We look for the share of Te replaced by S that brings the lattice parameter b of In3Sb3Te8Se (Cm) to 4.34 Å, allowing a deviation of 0.02 Å. The runs are PBE+D3 calculations carried out in SIESTA. Here the available settings are 0, 37.5, 50, 75 and 100 %, and results exist for no others.

The first run, at 50 %, gives 4.09 Å. Since the result is too low and a single point gives no direction, a second run at 37.5 % is needed. It yields 4.18 Å. On a straight line through the last two points, the target lies at about 15 %. The closest setting we can use is 0 %, and there the result is 4.33 Å. This meets the target of 4.34 Å within the tolerance, which ends the search.